### Finding the share of Se replaced by S that gives Zn2TeSe (P-4m2) a target lattice parameter a

The question addressed here is what share of Se replaced by S gives Zn2TeSe (P-4m2) a lattice parameter a of 4.1550 Å, to within 0.0040 Å. Each step is a calculation with Stillinger-Weber, carried out in LAMMPS 22 Jul 2025. The available settings are limited to 0, 25, 50, 75 and 100 %.

The search begins at 50 %, which yields 4.1146 Å. Being too low, the first result leaves the direction open. A second run at 0 % returns 4.1528 Å. As this is close enough to the target of 4.1550 Å, no further runs were needed.